We determine the biaxial strain in the (001) plane at which InAg (C2/m) attains a Fermi velocity of 12.303 ×10⁵ m/s to within 0.020 ×10⁵ m/s, using r2SCAN in the unnamed plane-wave code. The accessible settings are restricted to -1.5, 0, +1.5 and +3 %.

We start at 0 % and obtain 12.501 ×10⁵ m/s. This is too high, and one run does not show which direction lowers it. A second run at +1.5 % gives 12.313 ×10⁵ m/s. The search is complete after two runs, since this value matches the target within the tolerance.